The task: find the strain along [100] under uniaxial stress at which SiGe (Cm) has a uniaxial stress of -3.89 GPa, give or take 0.40 GPa. Each trial is a PET-OMat-S calculation run in UPET. For this exercise, a calculation can be done at -3, -1.5, +1.5 and +3 %, but not in between or beyond these values.

We start at +1.5 %. The result is 1.92 GPa. So far the result is too high. Here it helps that more stretching needs more tensile stress. Following that, we move to -3 %, which gives -3.97 GPa.

The result falls within the tolerance, so the search is finished after two runs. For the record, interpolation between the runs puts exactly -3.89 GPa at roughly -2.94 %.